This search goes through 11 crystals that contain cobalt one at a time, calculating the formation energy with PBE in GPAW, until one reaches -0.428 eV/atom within 0.040 eV/atom.

For each candidate, the mean nearest-neighbour distance from earlier calculations is as follows:

```json
[
  {"candidate": "Co3Pd", "structure": "P-6m2", "mean nearest-neighbour distance (Å)": 2.50},
  {"candidate": "Co2NiAg", "structure": "P4mm", "mean nearest-neighbour distance (Å)": 2.49},
  {"candidate": "Mg2Co", "structure": "CdI2 type", "mean nearest-neighbour distance (Å)": 2.66},
  {"candidate": "LaCo2SiGe", "structure": "I4mm", "mean nearest-neighbour distance (Å)": 2.48},
  {"candidate": "Co3NiSi8", "structure": "Pm-3m", "mean nearest-neighbour distance (Å)": 2.33},
  {"candidate": "CoAg2Ru", "structure": "Heusler", "mean nearest-neighbour distance (Å)": 2.72},
  {"candidate": "Al3Co", "structure": "P4_2/mnm", "mean nearest-neighbour distance (Å)": 2.37},
  {"candidate": "CoCuAs4", "structure": "P-1", "mean nearest-neighbour distance (Å)": 2.36},
  {"candidate": "Nb2AlCoS2", "structure": "Pm", "mean nearest-neighbour distance (Å)": 2.35},
  {"candidate": "MnCoP", "structure": "P-62m", "mean nearest-neighbour distance (Å)": 2.28},
  {"candidate": "MnFe2CoNi8", "structure": "P4mm", "mean nearest-neighbour distance (Å)": 2.50}
]
```

For crystals that contain cobalt, earlier results show that a larger mean nearest-neighbour distance mostly goes with a higher formation energy. The choice of candidate follows this. For MnCoP, the first candidate, the formation energy is -0.596 eV/atom. Too low. A larger mean nearest-neighbour distance should help, so Co3NiSi8 (2.33 Å) comes next, giving -0.451 eV/atom. So Co3NiSi8 is the answer, at -0.451 eV/atom, found in two runs.